Target bulk modulus within crystals of four elements

Target: a bulk modulus of 74 GPa, within 6 GPa, among 12 crystals of four elements. Calculations run one candidate at a time, with MACE-MPA-0 in MACE 0.3.16.

Earlier calculations give the mean nearest-neighbour distance of every candidate:

```
candidate,structure,mean nearest-neighbour distance (Å)
SrAl2SnO6,P4/mmm,2.03
PdPt3BiSb7,R3,2.72
Hf2VRuO8,Cmm2,2.00
Ba2ScTaO6,Amm2,2.17
YAlIn2N4,I-4,2.03
Al4GaAs3P2,I-4m2,2.43
Ba10Al10InPb,Pmm2,3.19
Al2Ga3As2N3,R3m,2.08
Ge4TeSeS2,C2/m,2.73
Ti2TaNbO8,Pmmm,2.00
AlGa5As2P4,Cm,2.39
Ti2NbMoN4,P4/mmm,2.11
```

In crystals of four elements, mean nearest-neighbour distance is a useful guide, since earlier results mostly pair a larger mean nearest-neighbour distance with a lower bulk modulus. Starting with Ti2TaNbO8: 199 GPa. Since the value is too high, PdPt3BiSb7 is tried next for its larger mean nearest-neighbour distance of 2.72 Å. It gives 87 GPa. Following a straight line through the last two results, a mean nearest-neighbour distance of about 2.80 Å should fit. Ge4TeSeS2, with 2.73 Å, is the nearest remaining and gives 59 GPa. Nothing found after three runs. Going by the results and the search rule, the mean nearest-neighbour distance sought lies between 2.72 Å and 2.73 Å. No remaining candidate sits in that interval. The nearest result was that of PdPt3BiSb7, 87 GPa.